This search determines the pressure that brings the mean nearest-neighbour distance of Al7GaP4N4 (Pm) to 2.0380 Å, within 0.0010 Å. Calculations use PET-OMat-S and are performed in UPET 0.3.1. Runs are available only at the following settings: 0, 2, 4 and 6 GPa.

The first run is made at 0 GPa and gives 2.0651 Å. The current result is too high. It is known that pressure usually brings the atoms closer together. Accordingly, 4 GPa is chosen next. Result: 2.0463 Å. A straight line through the last two runs reaches the target at about 5.8 GPa. The nearest available setting is 6 GPa, which gives 2.0377 Å. This is within the tolerance, and the search ends.